**ScAl3 (Cu3Au type): minimum optical phonon frequency against pressure**

Question: at which pressure does the minimum optical phonon frequency of ScAl3 (Cu3Au type) reach 274 cm⁻¹, within 3 cm⁻¹? Calculations with r2SCAN in the unnamed plane-wave code answer it. The only available settings are 0, 2.5, 5 and 10 GPa.

Starting at 0 GPa gives 243 cm⁻¹.

The opening run took the outermost setting and fell short of the target. This leaves a single direction open. Moving to 5 GPa gives 264 cm⁻¹.

The last step went the right way but not far enough, so the next run goes further, to 10 GPa: 281 cm⁻¹.

The target of 274 cm⁻¹ falls between the results for 5 GPa and 10 GPa, and neither is close enough. The best available is 10 GPa, with 281 cm⁻¹. Interpolating linearly between the two gives about 7.9 GPa.